# Which of the crystals of three elements has the wanted longitudinal speed of sound

This entry searches 13 crystals of three elements for one with a longitudinal speed of sound of 7.87 km/s, within 0.20 km/s. Candidates are calculated one by one with PBE+D3(BJ) in CP2K 2026.2. The mean nearest-neighbour distance of each candidate is known from earlier calculations. The table lists them.

| candidate | structure | mean nearest-neighbour distance (Å) |
|---|---|---|
| Ca2LiGa | Heusler | 3.196 |
| Al4AsP3 | P-43m | 2.378 |
| KLi3I4 | Pm-3m | 3.146 |
| MgGeO3 | R-3 | 1.918 |
| SrAgAs | P6_3/mmc | 2.852 |
| ZnHgS2 | P6_3mc | 2.392 |
| Al4As3P | P-4m2 | 2.425 |
| AlInP2 | P-4m2 | 2.420 |
| LiZnAs | half-Heusler | 2.543 |
| LiInTe2 | I-42d | 2.720 |
| SnSeS | Imma | 2.652 |
| AlInAs2 | P-4m2 | 2.516 |
| Bi2SeO2 | I4/mmm | 2.538 |

For crystals of three elements, earlier results indicate that the longitudinal speed of sound is mostly lower where the mean nearest-neighbour distance is larger. The search uses this to decide which candidate to try.

First candidate: AlInP2, with 5.86 km/s. That is too low. So the next candidate has a smaller mean nearest-neighbour distance: MgGeO3, with 1.918 Å. It gives 7.78 km/s. That matches 7.87 km/s. Search done after two runs.